### Biaxial strain in the (110) plane as a handle on the volume per atom of In2CdO4 (spinel)

Which biaxial strain in the (110) plane gives In2CdO4 (spinel) a volume per atom of 14.85 Å³, within 0.02 Å³? Calculations with PBE in VASP will tell us. Our options for the calculation are 0, +0.75, +1.5 and +2.25 %. Any answer has to be one of these.

Starting with 0 %, the result is 14.51 Å³. We are too low at this point. The physics helps here: stretching a crystal usually gives it more volume. So we move to +1.5 %, and that gives 14.74 Å³. A straight line through the last two runs hits the target at about +2.22 %. The nearest available setting is +2.25 %, and there we get 14.86 Å³. That is within the tolerance, so we stop.